## Which of the crystals of space group C2/m has the mean nearest-neighbour distance we want

We're looking through 16 crystals of space group C2/m for a mean nearest-neighbour distance of 2.8797 Å, with a tolerance of 0.0300 Å. The mean nearest-neighbour distance of each candidate is calculated with MACE-MPA-0 in MACE as we go. Here is the mean atomic mass of each candidate, which is already known:

```
candidate   mean atomic mass (u)
Si5C                        25.4
Nb2As3P                     73.6
Mg5HgO6                     34.8
MnPt3O8                     64.0
HfTi2MoO8                   41.5
LiAg4Cl5                    61.6
Mg6Se5S                     47.7
Sc3Ga2InN6                  39.4
Zr2Hf4C3N3                  81.2
Cd2GeSn2O8                  51.0
ScInSi2O7                   29.8
HfNbRu2O8                   50.1
ZnSnO3                      46.4
Cd2Pb3Se5                  124.1
Mn5CdS6                     48.3
Pd2RhIr                    127.0
```

Here is what guides the choice: among crystals of space group C2/m, a higher mean atomic mass mostly goes with a larger mean nearest-neighbour distance, going by earlier results.

Starting with ZnSnO3, we get a mean nearest-neighbour distance of 1.9998 Å. The result lies below the target. The next candidate therefore has a higher mean atomic mass, namely Cd2Pb3Se5 at 124.1 u, and gives 2.8744 Å. So this is the crystal we were looking for.